### Finding the biaxial strain in the (010) plane that gives ZrHf3N4 (C2/m) a chosen mean nearest-neighbour distance

For ZrHf3N4 (C2/m), I searched for the biaxial strain in the (010) plane that gives a mean nearest-neighbour distance of 2.2573 Å within 0.0030 Å, using calculations with PBE in VASP 6.6.1. Runs were possible only at -3, -2, -1 and 0 %, so I had to choose from these values.

At -2 %, where I began, the value came out as 2.2224 Å. Because stretching a crystal usually moves its atoms apart, and my value was too low, I tried 0 % next and obtained 2.2589 Å. That is close enough to the target of 2.2573 Å, and the search ended after two runs.